We look for a crystal with an effective electron mass of 0.179 mₑ, allowing 0.040 mₑ, among 13 crystals that contain lead. One candidate at a time is calculated with mBJ in VASP 6.6.1. All structures were first relaxed with PBEsol. Only then were the listed properties calculated, with a different method.

Previous calculations provide the band gap of each candidate. They are listed in the table below.

| candidate | band gap (eV) |
|---|---|
| Pb2OF5 (C2/m) | 1.53 |
| Hf2SiPbO8 (I-4m2) | 3.43 |
| Si2Ge3PbN8 (C2) | 2.32 |
| PbSe2O5 (P2_1/c) | 3.89 |
| MgZnPbS3 (P3m1) | 1.59 |
| Sr2TiPbO6 (P4/mmm) | 1.03 |
| HfTiPb2O6 (Imm2) | 3.09 |
| SnPb2O6 (C2/m) | 0.87 |
| ZrSnPb2O6 (I4mm) | 3.39 |
| GePbSeS (R3m) | 0.54 |
| HfSiGePbO8 (P2) | 2.71 |
| TiSnPb2O6 (I4mm) | 3.01 |
| HfSnPb2O6 (I4/m) | 3.42 |

For crystals that contain lead, previous results suggest a simple guide: where the band gap is larger, the effective electron mass is mostly larger as well. The candidates are picked with this in mind.

First calculated is PbSe2O5, and the result is 1.594 mₑ. That is too high, so the next candidate has a smaller band gap: SnPb2O6, with 0.87 eV. It gives 0.204 mₑ. This crystal is the one that was looked for, so the search ends here.